Finding the biaxial strain in the plane normal to [001] that gives a target band gap for CsPbBr3 (cubic perovskite)

Target: band gap of CsPbBr3 (cubic perovskite) equal to 1.71 eV within 0.02 eV, varying biaxial strain in the plane normal to [001]. Method PBE, code unnamed. The setting can only take the values -3, -2.4, -1.8, -1.2, -0.6 and 0 %.

First run, at 0 %: 1.78 eV. Result of the first run is too high, and it was taken at the outermost setting. The search therefore continues on the only side left, with -1.2 %, giving 1.64 eV. From a linear estimate the target lies at about -0.60 %, so next is -0.6 %, the closest available. It gives 1.71 eV. The target was 1.71 eV, and this result is within the tolerance, which ends the search.